**Search over biaxial strain in the (0001) plane for a target mean nearest-neighbour distance of Zn2CdHgS4 (P3m1)**

The question addressed is at which biaxial strain in the (0001) plane the mean nearest-neighbour distance of Zn2CdHgS4 (P3m1) reaches 2.3923 Å, within 0.0010 Å. This is answered by PBEsol calculations in VASP. Only the settings 0, +1, +2 and +3 % are available for the runs.

A first run was made at 0 %, giving 2.3844 Å.

The result so far is too low. Given that stretching a crystal usually moves its atoms apart, the appropriate next setting is +2 %, and the value obtained with it is 2.3985 Å.

A straight line through the last two runs reaches the target at about +1.1 %. The nearest available setting, +1 %, was run next and gave 2.3916 Å.

The tolerance is met, so the search is ended here.